Calculations with r2SCAN in the unnamed plane-wave code were used to find the biaxial strain in the (110) plane that brought the minimum direct gap of Cs2SnCl6 (Fm-3m) to 3.094 eV, within 0.004 eV. Geometry: relaxed with PBE prior to the calculations recorded here. Runs were possible only at -3, -2, -1 and 0 %.

The first run, at -3 %, gave 3.038 eV. The result of the first run, made at an end of the range of settings, was too low. That left only the settings on one side. -2 % was tried next and gave 3.065 eV. From a straight line through the last two points, the target lay at about -0.9 %. At -1 %, the nearest available setting, the result was 3.093 eV. This result was close enough to the target of 3.094 eV, within the tolerance, and the search was finished.